For Y2Ti2O7 (Fd-3m), the strain along [001] under uniaxial stress is to be found at which the minimum direct gap comes to 2.78 eV ± 0.01 eV. Each setting is calculated with PBEsol in VASP 6.6.1. The possible settings for a run are limited to -2.25, -1.5, -0.75 and 0 %, so the answer has to be found among these values.

A first calculation at 0 % returns 2.84 eV. The value obtained at the extreme setting used first is too high. This leaves only the settings on one side to be examined, beginning with −1.5 %, for which the calculation gives 2.72 eV.

A linear estimate from the last two points puts the target near −0.75 %, so the run is made at −0.75 %, the closest setting available, and gives 2.78 eV. That is within the tolerance, and no further run is needed.